Finding a wanted ionisation energy among films with (010) faces

Among 10 films with (010) faces, I searched for one with an ionisation energy of 8.117 eV, within 0.050 eV. The calculations used r2SCAN in VASP 6.6.1, one candidate per run. From earlier calculations we have the band gap for each candidate:

```
candidate        crystal structure    film  band gap (eV)
CaCl2(010)                    Pnnm  16.0 Å          5.876
Al2GaSb2As(010)               Imm2  12.7 Å          0.741
AlIn2SbP2(010)                Imm2   4.3 Å          1.247
ZnCdO2(010)                     Cm   8.5 Å          1.097
KSeCN(010)                    Pbcm  10.0 Å          4.252
Y2O3(010)                     Pccn   6.1 Å          3.207
Zn5HgTe6(010)                   Cm  13.0 Å          1.687
YSc2AlInN5(010)               Imm2   9.2 Å          1.345
In3SbAsP(010)                   Cm   8.9 Å          1.280
Ca2PbO4(010)                  Pbam  14.6 Å          1.966
```

Among films with (010) faces, a larger band gap mostly goes with a higher ionisation energy. That is what earlier results show. It guided my choice here.

The search began with KSeCN(010). That gives 5.830 eV. The value is too low. Next came CaCl2(010), with a larger band gap of 5.876 eV. That gives 8.141 eV. The answer is CaCl2(010), at 8.141 eV.